Finding the pressure at which C (P6_3/mmc) reaches the wanted volume per atom

The question was what pressure brings the volume per atom of C (P6_3/mmc) to 7.736 Å³, give or take 0.060 Å³. I searched for the answer with LDA in SIESTA. Runs are possible only at 0, 2, 4 and 8 GPa.

I began with 4 GPa, which gave 7.893 Å³. The value so far was too high. Since pressure lowers the volume per atom, I knew which side to go to, and the next run at 8 GPa gave 7.604 Å³. I ended without a setting that works. 4 GPa and 8 GPa are adjacent settings whose results bracket 7.736 Å³, yet both miss the tolerance. 8 GPa comes closest at 7.604 Å³, and interpolating linearly puts the target near 6.2 GPa.